Task: among 13 films with (001) faces, find one with an ionisation energy of 5.31 eV to within 0.10 eV. Candidates are calculated one after another with PBE in CP2K. All geometries had been relaxed with PBEsol before this step.

Earlier calculations give the band gap for all candidates, collected in this table.

```
candidate       crystal structure                     film  band gap (eV)
SnF2(001)                P4_12_12                    8.2 Å           3.74
AlGaO3(001)                  C2/m                   16.7 Å           1.93
AlGaCu2O4(001)               Pnnm                    4.4 Å           0.79
PdPtSe4(001)               P2_1/c                   11.8 Å           0.17
MnWO4(001)                   P2/c                   10.0 Å           1.08
ZrSiO4(001)                I4_1/a                   13.1 Å           4.08
ZrTiO4(001)                I4_1/a                   10.4 Å           3.06
PdSeS(001)                 P2_1/c                    5.8 Å           0.57
LaScO3(001)                  Pnma                   11.3 Å           3.71
PdPtTe4(001)               P2_1/c                    6.6 Å           0.25
Sc2TaNbO8(001)               Immm                   10.3 Å           2.13
MgSnS2(001)                     –  10 Å, Sn at the surface           0.69
CdSnO3(001)                  Pnma                    5.5 Å           0.91
```

In earlier results for films with (001) faces, those with a larger band gap mostly showed a higher ionisation energy. So we lean on the band gap when choosing.

The first run is PdPtTe4(001), giving 4.33 eV.

Too low, so we chose MnWO4(001), with a larger band gap of 1.08 eV. It gives 5.34 eV.

This is the crystal we were looking for, found after two runs.